**Searching crystals of space group P2 for a target formation energy**

The task is to find, among 10 crystals of space group P2, one with a formation energy of −3.067 eV/atom (within 0.100 eV/atom). Candidates are calculated one by one using MACE-MPA-0 in MACE.

From earlier calculations, we already know the volume per atom of every candidate. The table lists them.

```
candidate     volume per atom (Å³)
AlGaIn2As2N2                18.843
TiTaVSi6                    13.785
Al2Ga2Sb2PN                 21.552
SiSnPbO6                    19.961
Si2GeSn3O12                 14.971
ZrMoSi4                     14.978
ScTaNbAlO8                  11.235
TiNbMoSi6                   14.081
LaLuTa2O8                   13.269
Zr2TiVSi8                   14.888
```

Earlier results for crystals of space group P2 show that those with a larger volume per atom mostly have a higher formation energy. We use this to choose the next candidate. We start with Al2Ga2Sb2PN and get −0.224 eV/atom. The result is too high. We move to TiNbMoSi6, whose volume per atom is smaller at 14.081 Å³, and get −0.543 eV/atom. That is above the target. A crystal with a smaller volume per atom should help, so ScTaNbAlO8 (11.235 Å³) is next, giving −3.121 eV/atom. Found it after three runs. The search ends.